The in-plane stress of VAlFe2 (Heusler) is to reach 5.0 GPa within 0.5 GPa. The biaxial strain in the (001) plane needed is found by calculations with PBEsol in VASP. Of all settings, only -1, -0.5, +0.5 and +1 % can be used for runs.

Starting at -1 %, the result is -5.1 GPa. As more stretching needs more tensile stress, a value that is too low points to -0.5 %. That run gives -2.5 GPa. The last two runs, joined by a straight line, put the target near +0.94 %. At +1 %, the closest setting available: 4.8 GPa. The search is complete after three runs, as this result lies within tolerance.